We look for the pressure at which YSbTe4 (P-6m2) has a volume per atom of 30.869 Å³ (to within 0.200 Å³), using PBE in VASP 6.6.1. Runs can be performed at 0, 1.5, 3 and 4.5 GPa, but not at any intermediate setting.

Our first run is at 0 GPa and gives 34.261 Å³. The value we have is too high, and pressure lowers the volume per atom. This places the next run at 3 GPa, which returns 31.407 Å³. Going further in the same direction, to 4.5 GPa, yields 30.386 Å³. We close the search with 4.5 GPa as the best setting, at 30.386 Å³, though it is outside the tolerance. The target of 30.869 Å³ lies between the results for the neighbours 3 GPa and 4.5 GPa, and a straight line between them meets it at about 3.8 GPa.